The question is which of 11 crystals that contain aluminium has a band gap of 0.73 eV to within 0.06 eV. The band gap is obtained candidate by candidate from BLYP calculations in SIESTA.

For reference, the table lists the volume per atom of each candidate, taken from earlier calculations.

| candidate | structure | volume per atom (Å³) |
|---|---|---|
| AlCuF4 | Cmmm | 13.3 |
| Hf2AlCuO6 | R3 | 11.6 |
| HfMn4Al8 | I4/mmm | 14.7 |
| Al3NiCu | P3m1 | 14.9 |
| AlCo3 | Immm | 12.0 |
| Sc4AlN5 | R-3m | 11.3 |
| TiMn4Al8 | I4/mmm | 14.5 |
| YAl2Ga4InN8 | Cm | 13.3 |
| TaMn4Al8 | I4/mmm | 14.5 |
| ScAlN2 | R-3m | 10.4 |
| Sc4AlInN6 | C2/m | 11.7 |

For crystals that contain aluminium, earlier results indicate that the volume per atom and the band gap mostly move in opposite directions, with a larger volume per atom going with a smaller band gap. We let this guide the search.

Sc4AlInN6 is calculated first, and its band gap is 1.04 eV. The value is too high. A larger volume per atom should help, so we take AlCuF4, whose volume per atom is 13.3 Å³, and obtain 0.72 eV. This is the crystal we were looking for, so the search ends here after two runs.